The task: find one of 8 crystals of space group P4/mmm that contain silver whose maximum zone-centre phonon frequency without LO shift is 374.32 cm⁻¹, within 9.00 cm⁻¹. We calculate candidates one by one with HSE06 in the unnamed code. For each candidate, earlier calculations provide the bulk modulus. We list these values below.

| candidate | bulk modulus (GPa) |
|---|---|
| InAg2Au | 94 |
| Cu5Ag | 117 |
| Al4Ni3Ag | 151 |
| In5Ag | 43 |
| Y3Zn2Ag | 63 |
| TiAlAg2 | 105 |
| La2CuAg | 50 |
| Al3NiAg2 | 109 |

For crystals of space group P4/mmm that contain silver, earlier results link the two properties: when the bulk modulus is higher, the maximum zone-centre phonon frequency without LO shift is mostly higher. We choose candidates with this in mind. Candidate one is TiAlAg2. The calculation gives 232.70 cm⁻¹. Below the target. Next comes Al4Ni3Ag, with a higher bulk modulus of 151 GPa. It gives 371.96 cm⁻¹. This is within the tolerance of the target, and the search stops after two runs.